A crystal with a substitution energy of 6.18 eV (tolerance 0.30 eV) is sought among 13 phosphorus-doped crystals. Each candidate is calculated in turn, using PBEsol in the unnamed code.

Earlier calculations give the change in volume per atom of all candidates. They are collected in the following table.

```json
[
  {"candidate": "Ga2Ag2TeS3", "crystal structure": "C2", "defect": "P-doped, cell of 32 atoms", "change in volume (%)": -0.06},
  {"candidate": "SrCa4O5", "crystal structure": "C2/m", "defect": "P-doped, cell of 30 atoms", "change in volume (%)": 4.97},
  {"candidate": "Ca2SnO4", "crystal structure": "Pbam", "defect": "P-doped, cell of 28 atoms", "change in volume (%)": 5.34},
  {"candidate": "TiS", "crystal structure": "WC type", "defect": "P-doped, cell of 54 atoms", "change in volume (%)": 0.23},
  {"candidate": "BaAl2Se2S2", "crystal structure": "Cccm", "defect": "P-doped, cell of 28 atoms", "change in volume (%)": 0.15},
  {"candidate": "Zn2GaAgSe4", "crystal structure": "I-42m", "defect": "P-doped, cell of 32 atoms", "change in volume (%)": -0.92},
  {"candidate": "TaN", "crystal structure": "WC type", "defect": "P-doped, cell of 36 atoms", "change in volume (%)": 2.67},
  {"candidate": "Bi2Se", "crystal structure": "P-3m1", "defect": "P-doped, cell of 36 atoms", "change in volume (%)": -1.31},
  {"candidate": "ScInS2", "crystal structure": "P6_3/mmc", "defect": "P-doped, cell of 32 atoms", "change in volume (%)": -0.45},
  {"candidate": "TiTaC2", "crystal structure": "R-3m", "defect": "P-doped, cell of 28 atoms", "change in volume (%)": 3.28},
  {"candidate": "AgInTe2", "crystal structure": "I-42d", "defect": "P-doped, cell of 32 atoms", "change in volume (%)": -2.38},
  {"candidate": "Y2Ti2O7", "crystal structure": "Fd-3m", "defect": "P-doped, cell of 44 atoms", "change in volume (%)": 4.71},
  {"candidate": "Sr3SnO", "crystal structure": "Pm-3m", "defect": "P-doped, cell of 35 atoms", "change in volume (%)": -1.41}
]
```

The selection was guided by earlier results for phosphorus-doped crystals, according to which those with a larger change in volume per atom mostly have a higher substitution energy.

For P-doped BaAl2Se2S2, taken first, the substitution energy is found to be 2.95 eV.

Below target, hence a candidate with a larger change in volume per atom: P-doped TiTaC2 (change in volume per atom 3.28 %) gives 1.41 eV.

The result for P-doped TiTaC2 moved away from the target, against the rule of thumb. The change in volume per atom is therefore not all that counts. The search is continued. Since the result is too low, P-doped Ca2SnO4 follows, its change in volume per atom being larger at 5.34 %. It gives 6.11 eV.

This matches the target within the tolerance, and the search ends with this crystal.